The task is to find, among 9 crystals of space group Fmmm that contain tungsten, one with a density of states near the Fermi level of 0.58 states/eV per atom, within 0.01 states/eV per atom. Candidates are calculated one by one with LDA in FLEUR. Before these calculations, the structures were relaxed with PBE. The mean atomic mass is known for all of them. It is listed below.

| candidate | mean atomic mass (u) |
|---|---|
| AlW6 | 161.4 |
| Ta2W3 | 182.7 |
| TaW2 | 182.9 |
| TaW6 | 183.4 |
| NbW2 | 153.5 |
| W3Mo2 | 148.7 |
| Ti2W3 | 129.5 |
| TiW6 | 164.4 |
| Nb2W3 | 147.5 |

Among crystals of space group Fmmm that contain tungsten, earlier results link the two properties. When the mean atomic mass is higher, the density of states near the Fermi level is mostly lower. The choice follows this. The first candidate is TaW6. Its density of states near the Fermi level comes out at 0.40 states/eV per atom. Since the result is too low, the next candidate has a lower mean atomic mass. This is TiW6, with 164.4 u. Its result: 0.63 states/eV per atom. Since the result is too high, the next candidate has a higher mean atomic mass. This is Ta2W3, with 182.7 u. Its result: 0.58 states/eV per atom. The tolerance is met, so this is the crystal we wanted.